At what strain along [111] under uniaxial stress does the volume per atom of Ni3Ge (Cu3Au type) come to 10.676 Å³, within 0.008 Å³? I answered this with LDA calculations in VASP 6.6.1. In practice, runs were possible at the following settings and no others: -0.8, 0, +0.8 and +1.6 %.

The first run, at 0 %, gives 10.694 Å³.

It is known that stretching a crystal usually gives it more volume. As the result up to this point was too high, this pointed towards -0.8 %, which gave 10.656 Å³.

No setting gave a result within the tolerance. The target of 10.676 Å³ lies between the results for -0.8 % and 0 %, which are neighbouring settings, but neither is close enough. The nearer of the two is 0 %, with 10.694 Å³, and a straight line between the two results reaches the target at about -0.38 %.